In this example, the question is at which biaxial strain in the (001) plane the strain normal to the plane of InAu2 (Amm2) reaches 2.6 %, within 0.6 %. To answer it, we run calculations with PET-MAD-S 1.6 in UPET. Keep in mind that runs can only be done at the following settings: -3, -1.5, +1.5 and +3 %.

At +3 %, the first run comes out at -5.5 %.
So far the value is too low. Since a crystal that is stretched in a plane usually gets thinner across it, the next setting should lie on the side this points to, so we try +1.5 %. It gives -2.8 %.
A straight line through the last two runs reaches the target at about -1.5 %. The nearest available setting is -1.5 %, which gives 3.0 %.
Since this lies within the tolerance, no further runs are needed.